The aim is to find the pressure for which Cu (fcc) has a transverse speed of sound of 2.46 km/s, to within 0.01 km/s. Calculations with PET-OMAD-S, carried out in UPET 0.3.1, serve this purpose. The set of permitted settings comprises 0, 1.5, 3, 4.5 and 6 GPa and nothing beyond these.

At 0 GPa, the first run produces a value of 2.35 km/s. A result below the target at the outermost setting leaves only one direction open for the search. The calculation proceeds to 3 GPa, which gives 2.42 km/s.

The last two runs, joined by a straight line, indicate the target at roughly 4.7 GPa. The closest setting that can be used is 4.5 GPa, where the result is 2.46 km/s. The target is thereby reached within the tolerance, and the search closes after three runs.